The aim is a density of 7.085 g/cm³ for Zr5Te4 (I4/m), within 0.010 g/cm³, by changing the biaxial strain in the (001) plane. Each setting was calculated with CHGNet 0.3.0, using the chgnet package. One thing to be aware of is that the setting cannot be varied freely. Runs are possible at -4.5, -3, -1.5 and 0 % and at no other values.

The first run, at 0 %, gives 6.905 g/cm³. The current result is too low, and stretching a crystal usually lowers its density. Putting those two together, the next setting to try was -1.5 %. It gave 6.994 g/cm³.

A straight line through the last two runs reaches the target at about -3.0 %. The nearest setting available is -3 %, which gives 7.086 g/cm³. That is close enough to 7.085 g/cm³, so no further runs were needed.